Screening crystals of space group P4/m for a given shear modulus

Which of 16 crystals of space group P4/m has a shear modulus of 35.99 GPa, within 4.00 GPa? We answer this by calculating the shear modulus of one candidate after another with PET-OMat-S in UPET. Earlier calculations provide the mean nearest-neighbour distance of each candidate, listed as follows.

```
candidate,mean nearest-neighbour distance (Å)
Al5CoRh4,2.546
Li2NbVSe6,2.575
Al5Rh4Ru,2.576
Ta2In3,2.914
GaCd4Ni5,2.572
Li2TaAsO6,1.968
Fe5Co4Pd,2.466
Ta2Ga3,2.670
Li2TaNbO6,2.069
Mg4CoNiIr10B4,2.297
Cs2SnPbI6,3.348
Ga3Mo2,2.580
MgHf11Si8,2.616
Li4GaNi5,2.429
Ta2Al3,2.705
Ta5NbB4,2.241
```

The choice of candidates follows a trend from earlier results for crystals of space group P4/m: a larger mean nearest-neighbour distance mostly comes with a lower shear modulus.

As the first candidate, MgHf11Si8 has a shear modulus of 91.79 GPa.

Since the result exceeds the target, the next candidate has a larger mean nearest-neighbour distance. This is Cs2SnPbI6 (3.348 Å), which gives 6.10 GPa.

Since the result falls short of the target, the next candidate has a smaller mean nearest-neighbour distance. This is Ta2In3 (2.914 Å), which gives 34.62 GPa.

The search is thus complete after three runs, with this crystal as the result.